Locating the biaxial strain in the (010) plane that yields the required strain normal to the plane in Ni2Pt2Si3Ge (Pm)

The aim is to find the biaxial strain in the (010) plane at which the strain normal to the plane of Ni2Pt2Si3Ge (Pm) reaches -2.3 %, to within 0.2 %. This is determined from calculations with PBE in VASP. The settings open to calculation are limited to -2, -1, +1 and +2 %.

The search begins at -1 %, which gives 1.2 %.

At this stage the result is too high. It is known that a crystal that is stretched in a plane usually gets thinner across it, so the search moved to +1 %, which gave -1.2 %.

On a linear estimate from the two latest runs, the target lies near +1.9 %. The nearest setting is +2 %, giving -2.4 %.

As this is within the tolerance around the target, the search ends.